To find which of 12 crystals of space group P-6m2 has a volume per atom of 10.2 Å³ within 1.0 Å³, candidates are calculated one at a time with r2SCAN+rVV10 in VASP. For each candidate, the mean atomic mass is already known:

```
candidate  mean atomic mass (u)
ZrCrN2                     42.8
MoSnS4                     57.1
W3MoO8                     64.6
MnTeS                      71.5
Mo2Te2SeS                  93.0
CdSnS2                     73.8
ScPbPI2                   107.4
YPbPI2                    116.2
GePbC2                     76.0
LaPbPI2                   126.2
MoSnSe4                    88.4
BeAg2SiC2                  46.1
```

In earlier results for crystals of space group P-6m2, mean atomic mass and volume per atom have mostly risen together, a higher mean atomic mass going with a larger volume per atom. This helps decide which candidate to try.

The search starts with W3MoO8, whose volume per atom comes out as 11.4 Å³.

The result is above the target. The next candidate, MoSnS4, has a lower mean atomic mass of 57.1 u and gives 20.2 Å³.

Contrary to the rule of thumb, MoSnS4 took the value further from the target. The mean atomic mass is evidently not the only factor, and the search goes on. To bring the value down, a crystal with a lower mean atomic mass is chosen: ZrCrN2, at 42.8 u. It gives 10.7 Å³.

Since the value is within the tolerance, this crystal is the answer, and no further crystals need to be checked.